At which strain along [100] under uniaxial stress does the volume per atom of Ta2Nb2CN3 (Cm) reach 10.398 Å³, within 0.008 Å³? We answer this with PBEsol calculations in VASP. The choice is limited to -3, -2, -1 and 0 %, the only settings at which runs can be made.

The first run, at -2 %, gives 10.445 Å³. So far the result is too high. We know that stretching a crystal usually gives it more volume, so we move to -3 % and get 10.398 Å³. That is close enough to the target of 10.398 Å³, and we are done after two runs.